### Pressure as a control on the lattice parameter a of MgZn2O3 (P3m1)

Using SevenNet-0 in SevenNet 0.13.0, the pressure is varied until the lattice parameter a of MgZn2O3 (P3m1) lies within 0.002 Å of 3.244 Å. Only the settings 0, 2, 4 and 6 GPa were available for the runs.

At 6 GPa, the first run yields 3.230 Å. It is known that pressure usually shortens the lattice parameters. With the current value too low, this points to 2 GPa, and the result there is 3.260 Å.

From a linear estimate through the last two runs, the target lies near 4.1 GPa, so the next run is at 4 GPa, the closest setting available. It gives 3.245 Å. That run, at 4 GPa, reaches 3.245 Å and so meets the target. In total, three runs were needed.